## Selection by density among crystals of space group P-6m2

PBE+D3(BJ) calculations in ABINIT, one candidate at a time, seek a density of 2.607 g/cm³ (within 0.100 g/cm³) among 11 crystals of space group P-6m2.

The mean atomic mass of each candidate is already known:

| candidate | mean atomic mass (u) |
|---|---|
| Al2SeS | 41.2 |
| Al4SeS3 | 35.4 |
| GaInO2 | 54.1 |
| AlBPN | 20.7 |
| In2PN | 68.7 |
| GaInS2 | 62.2 |
| GaInSe2 | 85.6 |
| Al4PN3 | 22.6 |
| Ga2SeS | 62.6 |
| B2PN | 16.7 |
| AlBN2 | 16.5 |

In earlier results for crystals of space group P-6m2, the density is mostly higher where the mean atomic mass is higher. Candidates are chosen accordingly. For GaInSe2, the first candidate, the density is 5.285 g/cm³. Too high. Next is Al2SeS, whose mean atomic mass is lower at 41.2 u, giving 2.985 g/cm³. By a straight line through the last two results, the target lies at a mean atomic mass of about 33.9 u. Al4SeS3 (35.4 u) is nearest and yields 2.646 g/cm³. With the result inside the tolerance of the target, this crystal is the one sought. The search took three runs.